### Setting the mean nearest-neighbour distance of Ga2SbN (P3m1) through control of pressure

This section determines the pressure at which the mean nearest-neighbour distance of Ga2SbN (P3m1) reaches 2.0724 Å, within 0.0040 Å. The answer is obtained from PBEsol calculations in VASP. The available runs are restricted to the settings 0, 5, 10 and 15 GPa.

The initial run is made at 0 GPa and gives 2.1538 Å. It is known that pressure usually brings the atoms closer together. With the present value too high, the appropriate next setting is 5 GPa, and it gives 2.1179 Å.

The last two results, joined by a straight line, reach the target at roughly 11.3 GPa. At 10 GPa, the nearest available setting, the result is 2.0949 Å. A linear estimate from the last two runs places the target near 14.9 GPa. The closest setting available, 15 GPa, yields 2.0744 Å. This lies within the tolerance, and the search is complete after four runs.